**Finding the biaxial strain in the (010) plane that gives SnS (Pnma) a chosen minimum direct gap**

For SnS (Pnma), the question is which biaxial strain in the (010) plane gives a minimum direct gap of 1.604 eV within 0.010 eV. It is answered with HSE06 calculations, run in VASP 6.6.1. All structures used here had first been relaxed with r2SCAN. For this question the available settings are -3.6, -2.4, -1.2 and 0 %. No other values can be computed.

At -3.6 %, the first run yields 1.450 eV. The search began at the edge of the available settings, where the result came out too low. This leaves one direction open, and the run with -2.4 % gives 1.532 eV.

A linear estimate from the last two results places the target near -1.3 %, so the next run is at -1.2 %, the closest setting. It gives 1.604 eV. At -1.2 %, the value of 1.604 eV meets the target of 1.604 eV, after three runs.